Which of 10 aluminium vacancies in crystals that contain phosphorus comes to a defect formation energy of 3.69 eV, within 0.08 eV, is found by calculating the candidates one after another with PBEsol in GPAW 26.7.0.

The table below gives the outward shift of the neighbours for each candidate, taken from earlier calculations.

```
candidate  crystal structure                                                                                         defect  mean outward shift of neighbours (Å)
Al5As4P                  I-4                                                    Al vacancy (next to 4 As), cell of 29 atoms                                  -0.2
Al5As3P2                  Cm                                                     Al vacancy (site 2 of 5), cell of 29 atoms                                  -0.2
AlP              zinc blende                                                                   Al vacancy, cell of 31 atoms                                  -0.1
Na3AlP2                 Ibam                                                                   Al vacancy, cell of 23 atoms                                   0.1
AlInP2                 P-4m2                                                                   Al vacancy, cell of 31 atoms                                  -0.2
Al2AsP                   R3m  Al vacancy (next to 1 As and 3 P), +1.2% biaxial strain in the (0001) plane, cell of 51 atoms                                  -0.2
Al4AsP3                   Pm                                                     Al vacancy (site 8 of 8), cell of 31 atoms                                  -0.1
Al4As3P                 Pmm2           Al vacancy (next to 4 As), −2.4% biaxial strain in the (001) plane, cell of 31 atoms                                  -0.3
AlBP2                    R3m                                                                   Al vacancy, cell of 27 atoms                                  -0.3
Al2SbP                 P-4m2                                                                   Al vacancy, cell of 31 atoms                                  -0.3
```

Earlier results for aluminium vacancies in crystals that contain phosphorus show that those with a larger outward shift of the neighbours mostly have a higher defect formation energy as well. This trend guides the choice among the candidates.

The calculation for the Al vacancy in Al5As4P, the first candidate, gives 4.22 eV. This is too high, so the next candidate should have a smaller outward shift of the neighbours: the Al vacancy in Al4As3P, with -0.3 Å. It gives 3.68 eV. This result is within the tolerance, and so this crystal is the answer to the search.